A target band gap among crystals that contain magnesium

We searched 15 crystals that contain magnesium for one with a band gap of 1.187 eV, within 0.100 eV, computing the band gap of each candidate in turn with PBE in CP2K 2026.2.

Below, each candidate is shown with its known mean atomic mass.

```
candidate             mean atomic mass (u)
K2MgSnF6 (C2/m)                      33.52
MgPb4Te2Se3 (Cm)                    134.52
MgTa2SnO8 (Amm2)                     52.74
Mg2Pt (antifluorite)                 81.23
MgGeP2 (I-42d)                       39.72
Mg4AuBi2Sb3 (Pm)                    107.74
MgCdSn2O6 (Cm)                       47.01
BaMg4 (I4/mmm)                       46.91
YMg2PO6 (Cc)                         26.45
MgIn2O4 (spinel)                     45.42
MgSn5As4 (P-42m)                     91.75
MgZn3Cd2O6 (Cm)                      45.10
Ba6MgSc (P-6m2)                     111.66
Mg3Ni3As4 (P-43m)                    54.87
MgPbSe2 (I4/mcm)                     97.36
```

For crystals that contain magnesium, earlier results show a smaller band gap mostly where the mean atomic mass is higher, so this trend guides the search. A first calculation for K2MgSnF6 yields a band gap of 3.086 eV. The value is above the target, and the next candidate therefore has a higher mean atomic mass. For MgSn5As4, with 91.75 u, the result is 0.000 eV. A straight line through the last two results puts the target at a mean atomic mass of about 69.35 u. Of the remaining candidates, Mg2Pt (81.23 u) comes nearest, and it gives 0.000 eV. Since the result is too low, we chose MgCdSn2O6, whose mean atomic mass is lower at 47.01 u, and obtained 1.126 eV. The target, 1.187 eV, is thus matched within the tolerance, and the search ends with this crystal after four runs.